A survey of crystals that contain calcium in pursuit of a target formation energy

Calculations with AM05 in SIESTA are used to identify which of 15 crystals that contain calcium reaches a formation energy of -0.6117 eV/atom, within 0.1000 eV/atom. The candidates are treated one at a time. The table below lists the candidates together with their mean nearest-neighbour distance, as obtained in earlier calculations.

| candidate | structure | mean nearest-neighbour distance (Å) |
|---|---|---|
| CaTiO3 | P4mm | 1.985 |
| CaLi2 | I4/mmm | 3.172 |
| CaTe | rock salt | 3.160 |
| CaCuO2 | P4/mmm | 2.062 |
| KCaZrBiO6 | F-43m | 2.235 |
| CaCu5 | P6/mmm | 2.536 |
| CaCuAs | P6_3/mmc | 2.639 |
| Cs5Ca2As3 | I4/mmm | 3.455 |
| KCaZrNbO6 | F-43m | 2.164 |
| Rb5Ca2As3 | I4/mmm | 3.379 |
| NaCaLaBr6 | P312 | 2.914 |
| CaSnPb2 | P4/mmm | 3.425 |
| Ca3SnO | Pm-3m | 2.596 |
| Ca3CdF8 | Cmmm | 2.359 |
| CaCuP | P6_3/mmc | 2.551 |

Earlier results for crystals that contain calcium show that those with a larger mean nearest-neighbour distance mostly also have a higher formation energy, and this guides the choice among the candidates.

1. The search starts with CaCuAs, which gives -0.8033 eV/atom.
2. With the value below the target, NaCaLaBr6 is chosen for its larger mean nearest-neighbour distance of 2.914 Å. Its result is -2.1392 eV/atom.
3. Despite its mean nearest-neighbour distance, NaCaLaBr6 leaves the value further from the target than before. The guide is imperfect, and the search goes on from here. Since the value is too low, the next candidate should have a larger mean nearest-neighbour distance. CaSnPb2, with 3.425 Å, gives -0.3903 eV/atom.
4. A linear estimate from the last two results gives a mean nearest-neighbour distance of about 3.360 Å. Rb5Ca2As3 is nearest among those left. Its mean nearest-neighbour distance is 3.379 Å, and it gives -0.6302 eV/atom.

This is the crystal the search was meant to find, and it took four runs to reach it.